The target is a volume per atom of 21.6 Å³ for NaBr (rock salt), within 0.3 Å³. We calculate with PET-OMAD-S in UPET to locate the share of Na replaced by Li that gives it. Runs are available at 0, 25, 50, 75 and 100 % and at no other setting.

At 0 %, the first calculation yields 26.1 Å³.

With the first run at an end setting already too high, the search continues in the one direction left open. It tries 50 % and obtains 23.2 Å³.

Drawing a straight line through the last two results places the target near 78 %. We take 75 %, the nearest setting we can use, and obtain 21.6 Å³.

The value is close enough to the target, so the search concludes after three runs.